We have 9 crystals that contain zinc and want the one whose minimum optical phonon frequency is 135.46 cm⁻¹, give or take 4.00 cm⁻¹. Each candidate is calculated separately with PET-OMAD-S in UPET.

Earlier calculations give the following volumes per atom for the candidates:

```
candidate	structure	volume per atom (Å³)
Zr4ZnPt	C2/m	19.5
ZnHgSe2	P-4m2	25.4
MgZnCu2	Heusler	13.4
ZnPt	NiAs type	16.3
Mg3ZnSi2O8	R-3m	9.5
TiZn3	Cu3Au type	14.3
Li6ZnS4	P6_3mc	15.8
Zn3Cd2TeS4	R3m	22.9
NaZn2	cubic Laves	17.8
```

What helps in picking candidates is that, for crystals that contain zinc, earlier results mostly pair a larger volume per atom with a lower minimum optical phonon frequency.

1. The calculation for ZnHgSe2, the first candidate, gives 34.47 cm⁻¹.
2. The result is below the target, so I moved to a crystal with a smaller volume per atom, namely Li6ZnS4 (15.8 Å³). That gives 80.02 cm⁻¹.
3. That is too low, so the next candidate should have a smaller volume per atom: Mg3ZnSi2O8, with 9.5 Å³. It gives 138.58 cm⁻¹.

So this crystal is the one, found after three runs.